### Finding the biaxial strain in the (100) plane that gives CoNi3Si8 (C2/m) a chosen volume per atom

At what biaxial strain in the (100) plane does the volume per atom of CoNi3Si8 (C2/m) reach 13.16 Å³, to within 0.04 Å³? We answer this with calculations using PBEsol in VASP. The choice is restricted to -2, -1, 0, +1 and +2 %, since these are the only settings at which a run can be made.

We begin at -1 % and obtain 12.62 Å³. So far the value is too low. Physics gives a clear hint here: stretching a crystal usually gives it more volume. Following that hint, we move to 0 % and obtain 12.79 Å³. A linear estimate from the last two runs puts the target near +2.2 %. The nearest setting we can use is +2 %, and it gives 13.16 Å³. This is within the tolerance, and the search ends here after three runs.